Finding the biaxial strain in the (100) plane that gives SiO2 (Ama2) a target band gap

Question: at which biaxial strain in the (100) plane does the band gap of SiO2 (Ama2) reach 7.376 eV, within 0.010 eV? Calculations with HSE06@PBE in GPAW answer it. The crystal structures come from an earlier relaxation with PBEsol. Runs are available only at -2, -1, 0, +1 and +2 %.

First run: −2 %, giving 7.583 eV.

The first run used the setting at the end of the range, and its value was too high. Only settings on one side remain. The next run uses 0 % and gives 7.494 eV.

A straight line through the two latest runs meets the target at about +2.7 %. At +2 %, the nearest setting, the run gives 7.380 eV.

This meets the target of 7.376 eV. No further runs.